### Finding the right biaxial strain in the (100) plane for a target strain normal to the plane in W3Mo2N5 (Cm)

Using PBEsol in the unnamed plane-wave code, I looked for the biaxial strain in the (100) plane at which the strain normal to the plane of W3Mo2N5 (Cm) equals -0.406 % to within 0.090 %. The settings available to me were limited to -1, -0.5, +0.5 and +1 %.

The first calculation, at +1 %, comes out at -0.878 %. So far the value was too low. It is well established that a crystal that is stretched in a plane usually gets thinner across it, so the next setting to try was -0.5 %, and it gave 0.457 %. The linear estimate from the last two runs is about +0.47 %. The nearest setting I can use is +0.5 %, which gives -0.455 %. That result lies within the tolerance, so three runs were all it took.